This part of the data set asks which of 11 crystals of three elements has a minimum direct gap of 1.88 eV, within 0.20 eV. The minimum direct gap is calculated for one candidate at a time with LDA in GPAW. The calculations use structures that had first been relaxed with r2SCAN. The table below lists the mean atomic mass of each candidate, which was known before the search began.

```
candidate,structure,mean atomic mass (u)
GaB5As6,Pmm2,47.8
Ca2PI,R-3m,59.5
AlIn3N4,Cm,53.4
Si3Ge3N8,Pm,29.6
YVO4,I4_1/a,34.0
Zr2TiO6,I4/mmm,36.3
BaLi2O2,I4_1/amd,36.6
Na2MoO4,spinel,29.4
NbGaO4,I-4m2,37.8
Sr2SeS,R-3m,71.6
SiGeO4,F-43m,27.5
```

Among crystals of three elements, earlier results suggest that the minimum direct gap mostly falls as the mean atomic mass rises. The search uses this to choose the next candidate.

1. Si3Ge3N8 is calculated first, with a result of 3.44 eV.
2. To bring the result down, the search picks a crystal with a higher mean atomic mass: GaB5As6 (47.8 u). It gives 0.39 eV.
3. By a linear estimate from the last two results, the target corresponds to a mean atomic mass near 38.9 u. The closest remaining candidate is NbGaO4 (37.8 u), which yields 2.04 eV.

It matches the target of 1.88 eV, so the search ends here.